The target is a volume per atom of 12.52 Å³ for Sc3InO6 (Pm), with a tolerance of 0.03 Å³. The setting varied is pressure. Each run is a rev-vdW-DF2 calculation in CP2K. The settings that can be computed are 0, 2, 4 and 8 GPa.

At 8 GPa, the first result is 12.11 Å³.

A value that is too low calls for a change of setting. It is known that pressure lowers the volume per atom. This points to 2 GPa. With 2 GPa, the value is 12.53 Å³.

The search ends here, after two runs. The result is within the tolerance.

Interpolation between the runs puts an exact value of 12.52 Å³ at about 2.14 GPa.